Target change in volume per atom of InNi2 (P6_3/mmc): search over the pressure

The change in volume per atom of InNi2 (P6_3/mmc) is to be brought to -2.9 %, within 0.2 %, by choosing the pressure. Calculations use PET-OMAD-S in UPET 0.3.1. Only the settings 2, 4, 6 and 8 GPa are available for calculation.

The first run, at 8 GPa, gives -4.7 %. At the starting setting, which lies at one end of the range, the value came out too low. All remaining candidates lie on one side of this setting. Of these, 4 GPa was run next. Its result is -2.4 %. The target lies between the results at 4 GPa and 8 GPa. The next run is at 6 GPa, between the two, and gives -3.6 %. The results for 4 GPa and 6 GPa lie on either side of the target of -2.9 %. These two settings are neighbours in the available set. Both results miss the tolerance. The nearer one belongs to 4 GPa and equals -2.4 %. The target would be reached at about 4.8 GPa on a straight line between them.